The share of Si replaced by Sn is sought at which SiGe (wurtzite) has a Young's modulus of 102.71 GPa, to within 3.00 GPa. The Young's modulus is calculated with PBEsol using the unnamed plane-wave code. Runs can be performed at 0, 33.3, 50, 83.3 and 100 %, and at no other setting.

The search starts at 33.3 %, with a result of 114.87 GPa. The result exceeds the target. To establish the direction, a second run is made at 83.3 %. It gives 83.95 GPa.

A straight line through the last two runs reaches the target at about 53 %. The nearest available setting is 50 %, which gives 101.84 GPa. This is within the tolerance, and the search was stopped after three runs.

The following table summarizes every run described in the text, in the sequence in which it was performed.

| share replaced (%) | Young's modulus (GPa) |
|---|---|
| 33.3 | 114.87 |
| 83.3 | 83.95 |
| 50 | 101.84 |